Selection of a crystal from crystals of space group P-4m2 for a set maximum zone-centre phonon frequency without LO shift

Among 9 crystals of space group P-4m2, a crystal with a maximum zone-centre phonon frequency without LO shift of 760.19 cm⁻¹, to within 20.00 cm⁻¹, was sought. Candidates were calculated one after another with r2SCAN, using VASP 6.6.1.

The following table records the volume per atom of the candidates, taken from calculations made earlier.

| candidate | volume per atom (Å³) |
|---|---|
| HfSiC2 | 13.0 |
| Ge3Sn | 25.8 |
| ScAl5N6 | 11.0 |
| LaNbO4 | 12.6 |
| CdHgS2 | 25.8 |
| B2PN | 8.7 |
| GaBSb2 | 23.2 |
| KIn3P2Te2 | 33.6 |
| ZrTiPd2Sn2 | 20.6 |

Among crystals of space group P-4m2, a larger volume per atom had been found mostly to go with a lower maximum zone-centre phonon frequency without LO shift in earlier results. The search made use of this trend.

Starting with ScAl5N6, the calculation gave 855.94 cm⁻¹. To lower the result, a candidate with a larger volume per atom was selected, namely HfSiC2 (13.0 Å³). It gave 772.35 cm⁻¹. With this result the search was complete, as the crystal met the target.